Our aim is a mean nearest-neighbour distance of 2.03 Å for Mg4NiO5 (C2/m), within 0.01 Å, by choosing the thickness of a film with (100) faces. We find the right setting through PBEsol calculations done with the unnamed plane-wave code. We are restricted here to a fixed set of settings, namely 4.3, 8.6, 12.8 and 17.1 Å.

We begin at 12.8 Å, which gives 2.01 Å.
We are too low so far, but one point alone does not show the direction. A run at 4.3 Å gives 1.91 Å.
That step moved us away from the target. The next run is therefore at 17.1 Å, on the other side, and gives 2.03 Å.
That lies close enough to the target of 2.03 Å, and the search is complete after three runs.